The strain along [111] under uniaxial stress at which CsKPtF6 (F-43m) reaches a target volume per atom

At which strain along [111] under uniaxial stress does the volume per atom of CsKPtF6 (F-43m) come to 18.532 Å³, within 0.010 Å³? We determine this with PET-MAD-S 1.6 in UPET 0.3.1. The available settings are 0, +1, +2 and +3 %, and no others.

At 0 %, the first run yields 18.383 Å³. The current result is too low. It is known that stretching a crystal usually gives it more volume. The search accordingly steps to +1 %, where the value becomes 18.456 Å³.

A straight line through the two latest results crosses the target near +2.0 %. We therefore calculate at +2 %, the nearest setting, and get 18.536 Å³. With this value inside the tolerance, no further run is needed.